The aim is to find the biaxial strain in the (10-10) plane at which the in-plane stress of ZnS (P6_3mc) reaches 2.164 GPa, to within 0.200 GPa. Calculations with PBEsol in VASP 6.6.1 are used for this. Calculations are restricted to -1.6, -0.8, +0.8 and +1.6 %, with no values in between.

Starting at -1.6 % gives -2.253 GPa.

With the result too low and given that more stretching needs more tensile stress, the search moves to -0.8 %: -1.198 GPa.

By a linear estimate the target lies at about +1.75 %. The nearest setting is +1.6 %, and it returns 2.115 GPa.

This is within the tolerance, so the search ends.